For MgSiO3 (R-3), the pressure giving a density of 3.984 g/cm³ within 0.010 g/cm³ is sought by calculation (PET-OMAD-S, UPET). The calculations can be done at 0, 3, 6, 9 and 12 GPa and at no other settings.

Starting at 0 GPa, the result is 3.768 g/cm³. The value is too low. Pressure raises the density, so the search moves to 3 GPa, which gives 3.824 g/cm³.

Straight-line estimate: 11.6 GPa. Next run at the nearest available setting, 12 GPa. Result 3.978 g/cm³. Search complete after three runs: 12 GPa, with 3.978 g/cm³.

For reference, the full sequence of runs is tabulated below.

| pressure (GPa) | density (g/cm³) |
|---|---|
| 0 | 3.768 |
| 3 | 3.824 |
| 12 | 3.978 |